**Density of Li3BiS3 (R3c) and the pressure required for a given value**

Which pressure gives Li3BiS3 (R3c) a density of 5.15 g/cm³, to a tolerance of 0.06 g/cm³? Runs with PBEsol in GPAW 26.7.0 settle the question. Calculations are available at the following settings only: 0, 5, 10, 15 and 20 GPa.

The first calculation, at 0 GPa, yields 4.01 g/cm³.

It is known that pressure raises the density. With the current value too low, the appropriate next setting is therefore 10 GPa, giving 5.02 g/cm³.

Further along in the same direction, at 15 GPa, the result is 5.31 g/cm³.

Settings 10 GPa and 15 GPa, which are neighbours, give results either side of 5.15 g/cm³, and neither lies within the tolerance, so no setting is found. The closest result is that of 10 GPa, namely 5.02 g/cm³. A straight-line estimate puts the target at about 12.2 GPa.

For reference, the runs are set out below in the order in which they were made.

```
pressure (GPa)	density (g/cm³)
0	4.01
10	5.02
15	5.31
```